Matching a wanted maximum zone-centre phonon frequency without LO shift within crystals of space group P3m1

The aim here is to find, among 10 crystals of space group P3m1, one with a maximum zone-centre phonon frequency without LO shift of 628.49 cm⁻¹ to within 20.00 cm⁻¹. Each candidate gets its own PET-OMAD-S calculation in UPET, one after the other.

Here is the bulk modulus of every candidate, as found in earlier calculations.

\begin{tabular}{lr}
\hline
candidate & bulk modulus (GPa) \\
\hline
TaMoN & 276.42 \\
Mg2ZnAsP & 64.70 \\
ZrMoN2 & 281.37 \\
ZrHf2BC2 & 201.71 \\
InAgAu2 & 109.22 \\
GaInAs2N4 & 124.19 \\
TaV2WCN3 & 320.62 \\
GaIn2Sb3 & 43.32 \\
Ca2Mg4Bi3Sb & 37.33 \\
HfWC & 222.17 \\
\hline
\end{tabular}

Previous calculations on crystals of space group P3m1 show a pattern: where the bulk modulus is higher, the maximum zone-centre phonon frequency without LO shift is mostly higher as well. This steers our choice. The search opens with Mg2ZnAsP. Its maximum zone-centre phonon frequency without LO shift is 339.38 cm⁻¹. Since we fell short, the next candidate is ZrHf2BC2, whose bulk modulus is higher at 201.71 GPa. It comes out at 629.66 cm⁻¹. That matches the target of 628.49 cm⁻¹, so this crystal is our answer and the search is done.